### The maximum atomic spin moment of AlFeRe2 (Pmmm) as a function of biaxial strain in the (001) plane

My aim in this section is to find the biaxial strain in the (001) plane at which AlFeRe2 (Pmmm) attains a maximum atomic spin moment of 0.833 μB, to within 0.005 μB. The calculations were done with PBEsol, using VASP. Calculations are available only at the following settings: -2.25, -1.5, -0.75 and 0 %.

The run at 0 %, with which I began, gives 0.903 μB. I began at one end of the range of settings, and the result there was too high. All remaining candidates lie on the opposite side, so the second run uses -0.75 %. It gives 0.863 μB. From the last two runs, a linear estimate puts the target at roughly -1.31 %. At -1.5 %, the nearest available setting, the result is 0.831 μB. With this result inside the tolerance, no further runs are needed. The search took three runs.